This part asks at which biaxial strain in the (10-10) plane the volume per atom of Li2WGeO6 (R-3) comes to 9.692 Å³, with a tolerance of 0.020 Å³. To answer this, calculations were run with LDA in SIESTA. No settings other than 0, +1.2, +2.4 and +3.6 % can be used in the calculations.

A first run is made at 0 %, and it gives 9.385 Å³. The current result is too low. From physics it is known that stretching a crystal usually gives it more volume. Following this, the next run used +2.4 % and gave 9.697 Å³. This result is close enough to the target of 9.692 Å³, and the search stops after two runs. If the runs are interpolated, the setting for exactly 9.692 Å³ comes out as about +2.36 %.